## Which thickness of a film with (10-10) faces gives the target mean nearest-neighbour distance for ZrTi2 (P6/mmm)

To find out which thickness of a film with (10-10) faces brought the mean nearest-neighbour distance of ZrTi2 (P6/mmm) to 2.6684 Å (within 0.0030 Å), I did a series of calculations in VASP with PBEsol. The calculations could only be run at 4, 8.1, 12.1 and 16.1 Å.

Starting at 16.1 Å, I got 2.7362 Å.

The result from the first run, made at an end setting, was too high. Because no setting existed past that end, the search could only continue in one direction, and 12.1 Å gave 2.7259 Å.

Still not far enough, though the direction was right, so I continued to 4 Å. That gave 2.6693 Å.

The result was within the tolerance, which ended the search after three runs.